### A target minimum direct gap among crystals of space group Pnma that contain oxygen

Here we search 12 crystals of space group Pnma that contain oxygen for one whose minimum direct gap comes to 1.675 eV within 0.200 eV. Calculations with r2SCAN in VASP are run for one candidate at a time. The structures themselves come from an earlier relaxation with PBEsol, not from the method used for the properties.

We do not need to calculate the mean atomic mass, because it is already known for all candidates, and the table lists it.

```json
[
  {"candidate": "In2SnO5", "mean atomic mass (u)": 53.5},
  {"candidate": "ZnSiO3", "mean atomic mass (u)": 28.3},
  {"candidate": "LiClO3", "mean atomic mass (u)": 18.1},
  {"candidate": "NaTaO3", "mean atomic mass (u)": 50.4},
  {"candidate": "KSbO3", "mean atomic mass (u)": 41.8},
  {"candidate": "YAlO3", "mean atomic mass (u)": 32.8},
  {"candidate": "SrZrO3", "mean atomic mass (u)": 45.4},
  {"candidate": "LiHgPO4", "mean atomic mass (u)": 43.2},
  {"candidate": "KClO3", "mean atomic mass (u)": 24.5},
  {"candidate": "LaLuO3", "mean atomic mass (u)": 72.4},
  {"candidate": "AlHO2", "mean atomic mass (u)": 15.0},
  {"candidate": "CdTiO3", "mean atomic mass (u)": 41.7}
]
```

A useful guide here comes from earlier results for crystals of space group Pnma that contain oxygen. In these, a higher mean atomic mass is mostly found together with a smaller minimum direct gap, and we chose candidates accordingly. The first candidate is CdTiO3, and its minimum direct gap comes out as 2.630 eV. We need to bring the value down, so the next crystal should have a higher mean atomic mass. We pick NaTaO3 (50.4 u) and get 3.166 eV. The result for NaTaO3 does not fit the rule of thumb, since it lies further from the target than before. More than the mean atomic mass must play a part, so we keep searching. We need to bring the value down, so the next crystal should have a higher mean atomic mass. We pick In2SnO5 (53.5 u) and get 1.552 eV. With this result the crystal meets the requirement, and the search stops.